## Elastic constant C12 screening of crystals with the rock-salt structure that contain nitrogen against a target value

Among 10 crystals with the rock-salt structure that contain nitrogen, one is sought whose elastic constant C12 equals 64.66 GPa to within 3.00 GPa. Calculations with PET-OMat-S in UPET are made for a single candidate at a time.

The formation energy of each candidate is known from earlier calculations and is listed below.

\begin{tabular}{lr}
\hline
candidate & formation energy (eV/atom) \\
\hline
LaN & -1.374 \\
NbN & -0.901 \\
ZrN & -1.816 \\
TbN & -1.730 \\
TiN & -1.783 \\
AlN & -1.290 \\
VN & -1.039 \\
YN & -1.789 \\
LuN & -1.938 \\
TaN & -0.887 \\
\hline
\end{tabular}

The choice is guided by earlier results for crystals with the rock-salt structure that contain nitrogen, in which a higher formation energy usually accompanies a higher elastic constant C12.

The search starts with TaN, which gives 145.62 GPa.

Since the result is above the target, YN is chosen next for its lower formation energy of -1.789 eV/atom. Its result is 78.02 GPa.

The result lies above the target. The next choice, LuN, has a lower formation energy of -1.938 eV/atom and gives 62.75 GPa.

This meets the target of 64.66 GPa to within tolerance, and the search among the crystals ends.